Screening crystals with the cubic Laves structure for a given density of states near the Fermi level

Search over 10 crystals with the cubic Laves structure for a density of states near the Fermi level of 0.50 states/eV per atom, to within 0.03 states/eV per atom. Calculations: r2SCAN+rVV10 in VASP 6.6.1, one crystal at a time.

The candidates and their volumes per atom, known from earlier runs:

| candidate | volume per atom (Å³) |
|---|---|
| CaPd2 | 18.65 |
| CaPt2 | 18.57 |
| ZrCo2 | 13.22 |
| ZrV2 | 16.31 |
| SrPd2 | 20.01 |
| ZrCr2 | 14.78 |
| CaRh2 | 17.48 |
| CaIr2 | 17.74 |
| ScNi2 | 13.30 |
| ZrMo2 | 18.18 |

For crystals with the cubic Laves structure, a larger volume per atom has mostly gone with a lower density of states near the Fermi level in earlier results. This guides the choice here.

1. For ZrCo2, taken first, the calculated density of states near the Fermi level is 1.21 states/eV per atom.
2. Going to a larger volume per atom because the value is too high: ZrV2, volume per atom 16.31 Å³, result 2.02 states/eV per atom.
3. Against the rule of thumb, ZrV2 ends up further from the target. Evidently the volume per atom alone does not decide it. Continuing the search. Result above target. Next candidate SrPd2, whose volume per atom of 20.01 Å³ is larger. It gives 0.38 states/eV per atom.
4. Result below target. Next candidate CaPt2, whose volume per atom of 18.57 Å³ is smaller. It gives 0.67 states/eV per atom.
5. A straight line through the last two results puts the target at a volume per atom of about 19.41 Å³. Nearest of those left is CaPd2, at 18.65 Å³, and it gives 0.51 states/eV per atom.

This is the crystal sought (target 0.50 states/eV per atom). Search stopped after five runs.